## The biaxial strain in the (001) plane at which Mg2Cd2Te2SeS (Pmm2) reaches a target mean nearest-neighbour distance

This section looks at the mean nearest-neighbour distance of Mg2Cd2Te2SeS (Pmm2). We look for the biaxial strain in the (001) plane where it equals 2.637 Å, within 0.001 Å. All runs use PBE in GPAW. Only the following settings are possible for the runs: -1, -0.5, 0, +0.5 and +1 %.

We begin with a run at 0 %. It gives 2.631 Å.

The result was too low, so the setting had to change. From physics, stretching a crystal usually moves its atoms apart. This points to +1 %, which gave 2.637 Å. That is close enough to the target of 2.637 Å. The search stops here.